**Finding the pressure that gives Mg3SbP (P3m1) a chosen minimum direct gap**

Using GPAW with PBE0@PBE, we search for the pressure at which Mg3SbP (P3m1) reaches a minimum direct gap of 2.135 eV, within 0.009 eV. These calculations start from structures that had been relaxed with PBEsol, not with the method used for the values themselves. Calculations are available only at the following settings: 0, 2, 4 and 6 GPa.

A first run at 0 GPa yields 1.994 eV. Since the first run already sat at one end of the range of settings and its value was too low, the remaining candidates all lie on one side of it. Of these, 2 GPa comes next, and it gives 2.070 eV. From a straight line through the two most recent results, the target lies at about 3.7 GPa. So the next run is at 4 GPa, the nearest available setting. It gives 2.130 eV. This is within the tolerance of the target, so the search ends here.